Question: at which strain along [0001] under uniaxial stress does the volume per atom of Cd3Se2S (P3m1) reach 27.846 Å³, within 0.020 Å³? I answer it with r2SCAN calculations in VASP. Runs are possible at 0, +1.2, +2.4 and +3.6 % only, so I have to work with those points.

The first setting I try is +3.6 %. Result: 28.098 Å³.

Stretching a crystal usually gives it more volume. With the current value too high, that points me to +1.2 %, and the run there gives 27.858 Å³. This is close enough to 27.846 Å³, and the search ends.